Calculations at the PBEsol level with VASP 6.6.1 were used to find the biaxial strain in the (0001) plane for which the density of AlGaIn2O6 (R3) equals 6.70 g/cm³ to within 0.02 g/cm³. No runs are possible at settings other than -4.5, -3, -1.5 and 0 %.

At 0 %, a value of 6.59 g/cm³ was obtained. The value obtained so far was too low. Since stretching a crystal usually lowers its density, the search moved to −1.5 %, which gave 6.71 g/cm³. This result agrees with the target within the tolerance, so that no further runs were required. Interpolation between the runs places a value of exactly 6.70 g/cm³ at about −1.38 %.